Using GPAW 26.7.0 with PBEsol, we change the pressure for ZrTi5 (P-6m2) until its lattice parameter c lies within 0.0300 Å of 13.7842 Å. The available settings are 0, 5, 10 and 20 GPa, and no others.

At 0 GPa, the first result is 14.1120 Å.

The current result is too high. Because pressure usually shortens the lattice parameters, the step goes to 5 GPa. It gives 13.9344 Å.

A straight line through the last two results points to roughly 9.2 GPa. We take 10 GPa, the nearest setting available, and get 13.7837 Å.

The result is close enough to 13.7842 Å, and the search ends here.